Screening crystals of four elements for a chosen net spin moment per atom

Goal: find, among 11 crystals of four elements, one with a net spin moment per atom of 0.478 μB (±0.050 μB). Each candidate is calculated in turn with PBEsol in the unnamed code. Previous calculations provide the mean nearest-neighbour distance for each candidate, listed below.

| candidate | structure | mean nearest-neighbour distance (Å) |
|---|---|---|
| Li2Cu2TeO6 | C2/m | 1.963 |
| LiDy4Cd2Fe | R-3m | 2.980 |
| CrCoPt2O4 | P-1 | 1.931 |
| K2Na4MnCl8 | I4/mmm | 2.733 |
| MnCo2MoP2 | Pmn2_1 | 2.259 |
| Nb3Co6CuW3 | Cm | 2.472 |
| Cs3VCr2F12 | Amm2 | 2.091 |
| Fe2Cu2Te3S | C2 | 2.303 |
| MnFeNi2Pt4 | I4/mmm | 2.641 |
| Lu2TiCoO6 | Fm-3m | 2.021 |
| TiNb2VO8 | Cm | 1.892 |

For crystals of four elements, previous calculations show mean nearest-neighbour distance and net spin moment per atom mostly rising together: a larger mean nearest-neighbour distance, a larger net spin moment per atom. The choice follows from that.

1. Li2Cu2TeO6 goes first and gives a net spin moment per atom of 0.000 μB.
2. As the value fell short of the target, MnCo2MoP2, whose mean nearest-neighbour distance is larger at 2.259 Å, was calculated next and gave 0.522 μB.

This crystal fits, so the search stops.